**Finding a suitable minimum direct gap among crystals that contain arsenic**

Using HSEsol in VASP 6.6.1, we calculate the minimum direct gap of 9 crystals that contain arsenic one at a time until one reaches 1.78 eV, within 0.08 eV. The structures used here had previously been relaxed with PBEsol. For every candidate, the mean atomic mass is known in advance and is given in the following table.

| candidate | structure | mean atomic mass (u) |
|---|---|---|
| SrMg2As2 | P-3m1 | 57 |
| AlGa7As6P2 | R3 | 64 |
| Ga2InAs3 | P3m1 | 80 |
| Ga5BAs6 | P3m1 | 67 |
| Al3SbAs2 | P3m1 | 59 |
| In2AsP | P-4m2 | 84 |
| Al3Sb2As | Imm2 | 67 |
| Al2BiAs | R3m | 84 |
| CaMg2As2 | P-3m1 | 48 |

Earlier results give a useful pointer here: among crystals that contain arsenic, those with a higher mean atomic mass tend, in most cases, to have a smaller minimum direct gap.

A first calculation on In2AsP yields 0.82 eV. Since the value is too low, we move to a crystal with a lower mean atomic mass, namely Al3Sb2As at 67 u. Its result is 1.79 eV. Since this result falls within the tolerance, this is the crystal that was sought, found after two runs.